The problem is to find the biaxial strain in the (111) plane at which the band gap of NaBr (rock salt) reaches 7.590 eV, within 0.020 eV. Calculations with GLLB-SC in GPAW 26.7.0 are used to answer it. Before these calculations, the structures were relaxed with a different method, r2SCAN. Runs may be carried out at 0, +1, +2 and +3 %, and at no other settings.

At 0 %, the initial run gives 7.891 eV.

The first run was made at the extreme setting, and the value obtained is too high. Only settings on one side remain, so +2 % is taken next. It gives 7.680 eV.

Drawing a straight line through the two most recent points, we expect the target at roughly +2.9 %. The closest setting we can use is +3 %. It gives 7.582 eV.

This value is close enough to 7.590 eV, and the search is complete after three runs.